This entry finds the biaxial strain in the (111) plane at which the strain normal to the plane of BaSrHf2O6 (Fm-3m) reaches 0.71 %, within 0.07 %. Calculations with PBE in VASP 6.6.1 supply each value. Only the settings -1, -0.5, +0.5 and +1 % are available for this search.

At +0.5 %, the first calculation gives −0.36 %.

So far the result is too low, and a crystal that is stretched in a plane usually gets thinner across it. The next run therefore uses −1 % and yields 0.75 %.

With this result inside the tolerance, the search concludes after two runs.